The question is which of 15 crystals that contain lead has a band gap of 2.412 eV, within 0.100 eV. We calculate the band gap for one candidate at a time, with PBEsol in GPAW 26.7.0.

The table below lists the formation energy of each candidate, known from earlier calculations.

\begin{tabular}{lrr}
\hline
candidate & structure & formation energy (eV/atom) \\
\hline
Cd2Pb & antifluorite & 0.177 \\
Pb8Te4Se3S & R-3m & -0.443 \\
Mg2PbSe2S & Cmc2\_1 & -0.941 \\
Ti2SnPb3O9 & P4mm & -2.052 \\
ScTaPb2O6 & P4/mmm & -2.370 \\
SrZr2PbO6 & R3m & -2.943 \\
SnPb2TeS2 & C2/m & -0.427 \\
Zn2PbN2 & P2/m & 0.499 \\
Zr2TiPb3O9 & Pm & -2.474 \\
LaPb3 & Cu3Au type & -0.506 \\
Pb3C & P-4m2 & 0.865 \\
Pb4TeSeS2 & Pm & -0.451 \\
PbC & R-3m & 0.996 \\
MgPbN2 & R-3m & 0.124 \\
Ti2SnPbO6 & R-3 & -2.171 \\
\hline
\end{tabular}

Earlier results for crystals that contain lead show that those with a higher formation energy mostly have a smaller band gap. This guides the choice of the next candidate.

The first candidate is Zn2PbN2. Its band gap comes out as 0.000 eV. Since we are below the target, we move to a lower formation energy. Ti2SnPbO6, at -2.171 eV/atom, gives 1.821 eV. That is too low, so a crystal with a lower formation energy is next: SrZr2PbO6, with a formation energy of -2.943 eV/atom. It gives 3.569 eV. Joining the two latest results by a straight line, we expect the target near a formation energy of -2.432 eV/atom. We take Zr2TiPb3O9, whose formation energy of -2.474 eV/atom is nearest, and obtain 2.448 eV. This value matches the target of 2.412 eV, so the crystal is the one sought, and we stop here.